### Setting the band gap of LiZnF3 (Cmcm) through the pressure

At which pressure does the band gap of LiZnF3 (Cmcm) reach 8.063 eV, within 0.006 eV? Answered by GLLB-SC calculations in GPAW 26.7.0. Relaxation of the structures was done earlier, with PBE. Runs are possible only at 0, 4, 8 and 16 GPa.

The first setting, 8 GPa, gives 8.076 eV.
Too high. A second run at 16 GPa shows which way to go. It gives 8.137 eV.
Away from the target. Switching to the other side, 0 GPa gives 7.970 eV.
Since the target falls between 0 GPa and 8 GPa, 4 GPa is tried. It gives 8.060 eV.
This lies within tolerance. No further runs are needed.
An interpolation between runs puts exactly 8.063 eV at about 4.75 GPa.

Each run made so far appears below, in the order it was made.

```
pressure (GPa)	band gap (eV)
8	8.076
16	8.137
0	7.970
4	8.060
```